We want to find the pressure at which ZrPbN2 (P3m1) has a change in volume per atom of -8.704 %, give or take 0.300 %. To find it, we run LDA calculations in CP2K. The available settings are limited to 1.5, 3, 4.5 and 6 GPa.

The first calculation is done at 1.5 GPa. It comes out at -3.994 %. The value from the first run, made at one end of the range of settings, is too high. The remaining candidates all lie on one side of it. Taking 3 GPa next, we get -6.615 %.

From a straight line through the previous two runs, the estimate is about 4.2 GPa. The next run is at 4.5 GPa, as near to it as we can get, giving -8.659 %. This lies within the tolerance around the target of -8.704 %, and the search stops after three runs.